Question: at which biaxial strain in the (0001) plane does the mean nearest-neighbour distance of Ti3P2S3 (P-62m) reach 2.424 Å, within 0.002 Å? Calculations with PET-MAD-S 1.6 in UPET 0.3.1 answer it. We can run at -1.5, -1, -0.5 and 0 % only.

The first run, at 0 %, gives 2.447 Å. Because stretching a crystal usually moves its atoms apart, a value that is too high points to -1 % as the next setting. It gives 2.428 Å. The last step moved toward the target but fell short, so the next run is at -1.5 %, further on. It gives 2.418 Å. No setting meets the target 2.424 Å. The neighbouring settings -1.5 % and -1 % bracket it without either result falling within tolerance, and -1 % comes closest with 2.428 Å. Linear interpolation between them puts the target near -1.20 %.